The biaxial strain in its plane required for a chosen electron affinity in La2GeBr2 (single layer)

The problem is to find the biaxial strain in its plane at which the electron affinity of La2GeBr2 (single layer) reaches 4.15 eV, within 0.01 eV. Calculations with PBEsol in VASP are used to answer it. The admissible settings for a run are 0, +0.8, +1.6 and +2.4 %. No other values can be treated.

The first run, at 0 %, gives 4.31 eV.
The first run was made at the extreme setting, and the value obtained is too high. Only settings on one side remain, so +1.6 % is taken next. It gives 4.21 eV.
From a linear estimate based on the last two runs, the target should be reached at about +2.56 %. The run at +2.4 %, the nearest possible setting, gives 4.16 eV.
The result is within the tolerance, so the target of 4.15 eV is met and no further runs are needed.